**Search over biaxial strain in the (001) plane for a target density in CaMnO2 (C2/m)**

We search for the biaxial strain in the (001) plane at which the density of CaMnO2 (C2/m) reaches 4.160 g/cm³ within 0.007 g/cm³, computing each run with PET-OMat-S in UPET 0.3.1. We restrict the calculations to the settings -2.4, -1.6, -0.8 and 0 %, since the setup admits no others.

The first run, at -1.6 %, gives 4.248 g/cm³.

So far the value is too high. We know that stretching a crystal usually lowers its density. The next run therefore uses -0.8 % and returns 4.202 g/cm³.

From a linear estimate through the last two points, the target lies at about -0.07 %. At the nearest setting, 0 %, we find 4.159 g/cm³.

The value falls within the tolerance. We stop the search.